## Searching among films with (010) faces that contain oxygen for a given electron affinity

The goal is a crystal with an electron affinity of 2.61 eV, within 0.20 eV, from among 11 films with (010) faces that contain oxygen. Each candidate is computed separately using LDA in Quantum ESPRESSO.

Earlier calculations give the mean nearest-neighbour distance for every candidate. The values are as follows.

```json
[
  {"candidate": "ZrTiO4(010)", "crystal structure": "Pc", "film": "9.8 Å", "mean nearest-neighbour distance (Å)": 1.88},
  {"candidate": "LaYSc2O6(010)", "crystal structure": "Cm", "film": "3.4 Å", "mean nearest-neighbour distance (Å)": 2.00},
  {"candidate": "HfO2(010)", "crystal structure": "P2_1/c", "film": "5.1 Å", "mean nearest-neighbour distance (Å)": 1.96},
  {"candidate": "Ta2O5(010)", "crystal structure": "Cmmm", "film": "12.9 Å", "mean nearest-neighbour distance (Å)": 1.92},
  {"candidate": "V2O5(010)", "crystal structure": "Pmmn", "film": "17.4 Å", "mean nearest-neighbour distance (Å)": 1.69},
  {"candidate": "NbAlO4(010)", "crystal structure": "Cmmm", "film": "9.7 Å", "mean nearest-neighbour distance (Å)": 1.88},
  {"candidate": "Sc2TiSiO7(010)", "crystal structure": "Cm", "film": "4.3 Å", "mean nearest-neighbour distance (Å)": 1.76},
  {"candidate": "TiSiO4(010)", "crystal structure": "Cmmm", "film": "15.6 Å", "mean nearest-neighbour distance (Å)": 1.80},
  {"candidate": "TiO2(010)", "crystal structure": "Pnma", "film": "5.5 Å", "mean nearest-neighbour distance (Å)": 1.80},
  {"candidate": "HfTiO4(010)", "crystal structure": "Pc", "film": "4.9 Å", "mean nearest-neighbour distance (Å)": 1.89},
  {"candidate": "ZrO2(010)", "crystal structure": "P2_1/c", "film": "7.8 Å", "mean nearest-neighbour distance (Å)": 2.00}
]
```

Previous results for films with (010) faces that contain oxygen relate the two properties. Those with a larger mean nearest-neighbour distance mostly have a smaller electron affinity, and this directs the choice.

The first candidate is TiO2(010). Its electron affinity comes out as 4.59 eV. The value lies above the target. Next comes Ta2O5(010), which has a larger mean nearest-neighbour distance, namely 1.92 Å, and gives 5.01 eV. The result for Ta2O5(010) moved away from the target, against the rule of thumb. The mean nearest-neighbour distance is evidently not all that counts. The search continues. Since the value is too high, the search moves to a larger mean nearest-neighbour distance. LaYSc2O6(010), with 2.00 Å, gives 2.59 eV. This is the crystal sought. The search ends after three runs.